### Matching a required in-plane Young's modulus within a set of sheets that contain bromine

This search targets an in-plane Young's modulus of 135.3 N/m (within 6.0 N/m) among 12 sheets that contain bromine. I calculate candidates one by one with PBEsol in the unnamed plane-wave code. For each candidate, earlier calculations provide the mean nearest-neighbour distance, which I list below.

| candidate | mean nearest-neighbour distance (Å) |
|---|---|
| Ge2BrN | 2.16 |
| CdBr2 | 2.77 |
| Si4BrN4Cl3 | 2.00 |
| Cd2PbBr6 | 2.80 |
| Pb2BrN | 2.44 |
| CdPb2Br6 | 2.83 |
| PbBr2 | 3.03 |
| Hf4BrN4Cl3 | 2.28 |
| VBrO | 2.13 |
| Ti4BrN4Cl3 | 2.15 |
| Sn2BrN | 2.37 |
| Ge4Br4NCl | 2.25 |

I guide the selection by a trend seen in earlier results for sheets that contain bromine: a larger mean nearest-neighbour distance mostly comes with a lower in-plane Young's modulus.

1. The first candidate is Hf4BrN4Cl3, for which I obtain 148.7 N/m.
2. Since the value is too high, the next candidate should have a larger mean nearest-neighbour distance. I take Pb2BrN (2.44 Å), which yields 41.4 N/m.
3. The result falls short of the target. I therefore choose Sn2BrN, whose mean nearest-neighbour distance is smaller at 2.37 Å, and obtain 56.2 N/m.

For a target of 135.3 N/m, the results so far narrow the expected mean nearest-neighbour distance to the interval from 2.28 Å to 2.37 Å. None of the untried candidates lies within this interval, and the search therefore ends without a hit. The best result, obtained for Hf4BrN4Cl3, was 148.7 N/m.